**Which biaxial strain in the (10-10) plane gives MoSiC2 (P3m1) the mean nearest-neighbour distance we want?**

At which biaxial strain in the (10-10) plane does the mean nearest-neighbour distance of MoSiC2 (P3m1) reach 1.951 Å, to within 0.001 Å? Calculations with r2SCAN in the unnamed plane-wave code can answer that. The calculations can only be run at a fixed set of settings: 0, +1, +2 and +3 %.

Starting at 0 %, the calculation gives 1.930 Å.

It is well established that stretching a crystal usually moves its atoms apart. Given that the current value is too low, +2 % is the natural next choice, and it yields 1.943 Å.

Drawing a straight line through the last two results points to roughly +3.2 %. The closest setting on offer, +3 %, yields 1.950 Å.

Close enough: the search is complete.